Goal: a mean nearest-neighbour distance of 1.9322 Å (within 0.0070 Å) for KHS (Pmc2_1), to be reached by adjusting the share of K replaced by Na. All runs used PBEsol in VASP. Runs were possible only at 0, 25, 75 and 100 %.

A first calculation at 25 % gave 1.9166 Å. Too low. With only one point the direction was not known, so a second run followed at 0 %, giving 1.9539 Å. Between the neighbouring settings 0 % and 25 % the result crossed the target, 1.9322 Å, but neither run landed within the tolerance. Best result: 25 %, giving 1.9166 Å. A straight-line estimate placed the target near 15 %.